This entry records a search among 8 crystals that contain sulfur for one with a density of 6.72 g/cm³, within 0.10 g/cm³. Candidates are calculated one after another with AM05, using SIESTA.

The candidates are listed below with their mean atomic mass, which is already known.

| candidate | structure | mean atomic mass (u) |
|---|---|---|
| VPbS2 | P6_3/mmc | 81 |
| TaInSeS | Pmm2 | 102 |
| Y2PS | P4/mmm | 60 |
| Mg3Zn4Se5S2 | R3m | 57 |
| Al2W2S7O | Imm2 | 55 |
| CdHgTeS | P3m1 | 118 |
| Li8SeS3 | Pm-3m | 19 |
| AlGaAg2S4 | I-4 | 55 |

Among crystals that contain sulfur, a higher mean atomic mass has mostly gone with a higher density in earlier results. The search uses this to pick the next candidate.

The first candidate is AlGaAg2S4, with a density of 4.31 g/cm³.

Too low, so TaInSeS is chosen next for its higher mean atomic mass of 102 u. Its result is 7.67 g/cm³.

A linear estimate from the last two results points to a mean atomic mass of roughly 89 u. The closest remaining candidate is VPbS2, at 81 u, which gives 6.78 g/cm³.

This is the crystal being sought, so the search ends here.